**Locating the biaxial strain in the (001) plane at which ScAlN2 (C2/m) attains a target minimum direct gap**

We determine the biaxial strain in the (001) plane at which the minimum direct gap of ScAlN2 (C2/m) reaches 2.55 eV to within 0.01 eV, using mBJ calculations in VASP. The geometries used here were obtained from earlier relaxations with PBEsol. The settings considered here are limited to 0, +1, +2 and +3 %.

The first calculation, at 0 %, gives 2.61 eV. With the extreme setting yielding an excessive value in the first run, the remaining candidates all lie on a single side. The subsequent calculation at +2 % returns 2.48 eV. A linear estimate from the two latest runs gives approximately +0.9 %. Running at the nearest available setting, +1 %, yields 2.54 eV. As this matches 2.55 eV within the tolerance, the procedure is complete after three runs.